## A target density among crystals of space group P4/mmm that contain nickel

Let's find which of 12 crystals of space group P4/mmm that contain nickel reaches a density of 4.9 g/cm³, within 0.2 g/cm³. The density of each candidate comes from PBE in VASP, one at a time.

The table gives the mean atomic mass for each candidate, which we have already.

| candidate | mean atomic mass (u) |
|---|---|
| NiCu2Ag | 73 |
| Ti2NiRu | 64 |
| InNi6As | 68 |
| FeCoNi5Pt | 75 |
| MnFeCo2Ni2Pt2 | 92 |
| Al3Ni2 | 40 |
| MnFe2Co2Ni | 57 |
| In2NiCu | 88 |
| Fe7Ni | 56 |
| Ni7Au | 76 |
| FeNi7Pt6 | 117 |
| GaNi3Hg2 | 108 |

Earlier results for crystals of space group P4/mmm that contain nickel show that those with a higher mean atomic mass mostly have a higher density. That gives us a way to choose the next candidate.

The first candidate is In2NiCu, which gives 8.8 g/cm³. We're over the target, so the next candidate should have a lower mean atomic mass. MnFe2Co2Ni has 57 u, and it comes out at 8.1 g/cm³. Since that's too high, we look for a lower mean atomic mass. For Al3Ni2 the mean atomic mass is 40 u, and the result is 5.0 g/cm³. This is close enough to the target of 4.9 g/cm³, so the search can stop with this crystal.